The biaxial strain in the (001) plane is varied until the volume per atom of AlGa2P3 (I-4m2) comes to 20.83 Å³, within 0.03 Å³. The runs use PBEsol in VASP. Only 0, +1, +2 and +3 % are possible as settings for the runs.

A first run at 0 % gives 20.22 Å³. The current result is too low, and stretching a crystal usually gives it more volume. The search therefore continues with +2 %, which gives 20.63 Å³. Drawing a straight line through the last two results puts the target near +3.0 %. The next run is at +3 %, the nearest setting available, and gives 20.83 Å³. That lies within the tolerance around the target of 20.83 Å³. The search stops here.